The question was at which pressure the lattice parameter a of Pr2MgSnO6 (P4/mmm) would reach 3.91 Å, within 0.01 Å, and we answered it with PBEsol calculations in VASP 6.6.1. Only the settings 0, 2.5, 5 and 10 GPa are admissible for the calculations.

To begin with we ran at 2.5 GPa, and the result was 3.93 Å. At this point the value was too high. We knew that pressure usually shortens the lattice parameters, so we moved to 5 GPa, which gave 3.91 Å. So we had hit the target within the tolerance and stopped.